# Dependence of the band gap of LiBO2 (P2_1/c) on biaxial strain in the (001) plane

Target: a band gap of 5.44 eV ± 0.01 eV for LiBO2 (P2_1/c). Setting varied: biaxial strain in the (001) plane. Method: PBEsol in CP2K. Crystal structures were taken from earlier r2SCAN relaxations. Runs are available only at -1.5, -1, -0.5 and 0 %.

The first run, at 0 %, gives 5.64 eV. The starting run, at the edge of the range, returned a value above the target. This leaves settings on a single side. The run with −0.5 % follows and yields 5.57 eV. The last two results, joined by a straight line, point to about −1.43 %. We run the nearest available setting, −1.5 %, and obtain 5.45 eV. The result matches the target of 5.44 eV within the tolerance, so the search stops after three runs.